Matching a set minimum optical phonon frequency within crystals that contain germanium

Which of these 10 crystals that contain germanium has a minimum optical phonon frequency of 47 cm⁻¹, within 3 cm⁻¹? We find out by calculating one candidate after another with r2SCAN in the unnamed code.

Here is the mean nearest-neighbour distance of each candidate, known from earlier calculations:

| candidate | mean nearest-neighbour distance (Å) |
|---|---|
| EuAlGe (P-6m2) | 2.749 |
| MgGeSb2 (I-42d) | 2.696 |
| Si5Ge6Sn (C2) | 2.415 |
| TiGeO4 (Pmn2_1) | 1.899 |
| Si3GeO8 (Cmmm) | 1.775 |
| Si11Ge (R3) | 2.355 |
| Ba2ZrGeO6 (Fm-3m) | 2.138 |
| MgGeO3 (Cmcm) | 1.929 |
| MgGeAsP (I2_12_12_1) | 2.418 |
| Si2Ge3Pb (I-4m2) | 2.472 |

For crystals that contain germanium, earlier results point one way: a larger mean nearest-neighbour distance mostly comes with a lower minimum optical phonon frequency. The choice of candidate follows this. First candidate: MgGeO3. Its minimum optical phonon frequency comes out at 128 cm⁻¹. Too high. So next a crystal with a larger mean nearest-neighbour distance: Si2Ge3Pb, whose mean nearest-neighbour distance is 2.472 Å. It gives 48 cm⁻¹. So Si2Ge3Pb is the answer, with 48 cm⁻¹. We needed two runs.